Here we look for a crystal with a band gap of 3.45 eV, within 0.20 eV, among 9 crystals that contain silicon. One candidate at a time is calculated with HSE06 using VASP. The structures used here were relaxed beforehand with a different method, PBEsol. The following table shows the mean atomic mass of each candidate, known in advance.

```
candidate             mean atomic mass (u)
Si2GeSnO8 (I-4m2)                       31
Zr2SiGeS2 (P-4m2)                       58
SiGe4Sn (Imm2)                          73
SiGe3O8 (Cmmm)                          31
Si7Ge (Pmm2)                            34
Li2SiO3 (Cmc2_1)                        15
SiPb6O8 (P6_3mc)                        93
WSiGe (P3_212)                          95
Fe2Ni2Pt5Si (P4/mmm)                   123
```

Among crystals that contain silicon, those with a higher mean atomic mass have mostly shown a smaller band gap in earlier results. That rule guides the choice here.

As a first try, Li2SiO3 gives 7.09 eV.

That is too high, so next is a crystal with a higher mean atomic mass: SiGe4Sn, at 73 u. It gives 0.63 eV.

Using a straight line through the two latest results, the estimate is a mean atomic mass of about 48 u. Of the candidates left, Zr2SiGeS2 (58 u) is closest, and its result is 0.00 eV.

The result for Zr2SiGeS2 moved away from the target, against the rule of thumb. So mean atomic mass is not all that counts, and the search continues. Because the result is too low, we choose Si2GeSnO8, whose mean atomic mass of 31 u is lower. Its result is 3.48 eV.

This crystal matches the target, which ends the search after four runs.